The question is at which biaxial strain in the (0001) plane the volume per atom of Zn2SeS (P3m1) reaches 20.62 Å³, within 0.06 Å³. Calculations with LDA in CP2K 2026.2 answer it. Calculations are available only at 0, +1, +2 and +3 %, so the answer must be chosen from these settings.

In the first run, at +3 %, the value obtained is 21.08 Å³. It is known that stretching a crystal usually gives it more volume. The present value is too high, so the search moves to +1 % and obtains 20.51 Å³. With the target bracketed by the runs at +1 % and +3 %, the next run at +2 % yields 20.80 Å³. The target of 20.62 Å³ falls between the results for the neighbouring settings +1 % and +2 %, yet both miss it by more than the tolerance. The nearest result is 20.51 Å³ for +1 %. Linear interpolation places the target at about +1.4 %.